### Finding a crystal with a chosen density among crystals of two elements

Which of 12 crystals of two elements had a density of 2.637 g/cm³, within 0.500 g/cm³? To find out, we calculated the density of one candidate at a time, using PBE in VASP 6.6.1. To guide the search, we used the mean atomic mass, which was already known for all candidates. The table below gives it.

```
candidate           mean atomic mass (u)
Al3Cu (Cmmm)                        36.1
VO2 (Imma)                          27.6
ZrZn3 (Cu3Au type)                  71.8
TaAs (P-62m)                       127.9
Co4Ir (C2/m)                        85.6
ScIr3 (Cu3Au type)                 155.4
Si3Sn (P-3m1)                       50.7
SiO2 (P3_221)                       20.0
Pd3Pt (Cu3Au type)                 128.6
La2O3 (Ia-3)                        65.2
TaN (P6_3/mmc)                      97.5
PdPt (P4/mmm)                      150.8
```

Among crystals of two elements, a higher mean atomic mass had mostly gone together with a higher density in earlier results. This pattern helped us decide which candidate to try.

The first candidate was La2O3, and its density came out as 5.841 g/cm³.

The result was above the target. We therefore picked Al3Cu, with a lower mean atomic mass of 36.1 u, and got 3.962 g/cm³.

The last value was too high, so we looked for a lower mean atomic mass. With 27.6 u, VO2 fit, and it gave 2.858 g/cm³.

This crystal met the target of 2.637 g/cm³ within the tolerance, so we stopped.